How the pressure changes the lattice parameter c of Pt3Te4 (R-3m)

Which pressure gives Pt3Te4 (R-3m) a lattice parameter c of 34.67 Å? We accept any result within 0.06 Å. To find out, we run PBEsol calculations in VASP. Keep in mind that only a few settings are available. They are 0, 0.5, 1 and 2 GPa.

First we try 0 GPa. We obtain 35.15 Å. The current value is too high. Here the physics helps, since pressure usually shortens the lattice parameters. The next setting is therefore 0.5 GPa. It gives 34.98 Å.

The last two runs define a straight line. That line hits the target near 1.41 GPa. We run at 1 GPa, the nearest setting, and obtain 34.80 Å. The result got closer to the target. It still has not reached it. We go on to 2 GPa and get 34.51 Å. Look at 1 GPa and 2 GPa. No other setting lies between them. The target of 34.67 Å falls between their results. But both results miss the tolerance. So the search ends with 1 GPa as the closest, at 34.80 Å. Drawing a straight line between the two results gives about 1.45 GPa.

Here are all the runs from this text, one per row, in the order they were made.

| pressure (GPa) | c (Å) |
|---|---|
| 0 | 35.15 |
| 0.5 | 34.98 |
| 1 | 34.80 |
| 2 | 34.51 |